Tuning the lattice parameter a of AlH3 (Fd-3m) by share of Al replaced by Ga

The question for AlH3 (Fd-3m) is which share of Al replaced by Ga puts its lattice parameter a at 9.2280 Å, allowing 0.0090 Å either way. We find out with AM05 calculations in SIESTA 5.4.2. Only the settings 0, 25, 50, 75 and 100 % were available for the calculations.

Our first run is at 100 %, and it comes out at 9.3073 Å.

With the first run at an extreme setting and its value too high, every remaining setting lies on one side of it. Of these, we take 75 % next, and it gives 9.2729 Å.

Going by a straight line through the last two runs, the target lies at about 42 %. So the next run is at 50 %, the nearest possible setting, which gives 9.2313 Å.

That is close enough to the target of 9.2280 Å, and the search stops after three runs.